We want to find the strain along [001] under uniaxial stress at which CoNi4Si10 (C2/m) has a density of 4.980 g/cm³, give or take 0.004 g/cm³. The runs use r2SCAN in VASP. You can choose from -3, -2, -1 and 0 %. Other settings cannot be run.

Running at -2 % first, we obtain 5.036 g/cm³. The result so far is too high. Since stretching a crystal usually lowers its density, the next run moves to 0 %, which gives 4.977 g/cm³. That is close enough to 4.980 g/cm³, and the search ends after two runs. An interpolation between the calculated points puts exactly 4.980 g/cm³ at around -0.10 %.